Dependence of the density of Sr2ZrO4 (I4/mmm) on biaxial strain in the (001) plane

Using PBE in GPAW 26.7.0, we search for the biaxial strain in the (001) plane at which Sr2ZrO4 (I4/mmm) has a density of 4.827 g/cm³, to within 0.008 g/cm³. Calculations are available only at 0, +0.8, +1.6 and +2.4 %.

Starting at 0 %, we obtain 4.987 g/cm³.

It is known that stretching a crystal usually lowers its density. As the result was too high, the search moved to +0.8 % and obtained 4.932 g/cm³.

Drawing a straight line through the last two results gives about +2.33 % for the target. At +2.4 %, the nearest setting available, the result is 4.825 g/cm³.

The target of 4.827 g/cm³ is thus met within the tolerance, and the search stops here.

The table below lists every run described above, in chronological order.

| strain (%) | density (g/cm³) |
|---|---|
| 0 | 4.987 |
| 0.8 | 4.932 |
| 2.4 | 4.825 |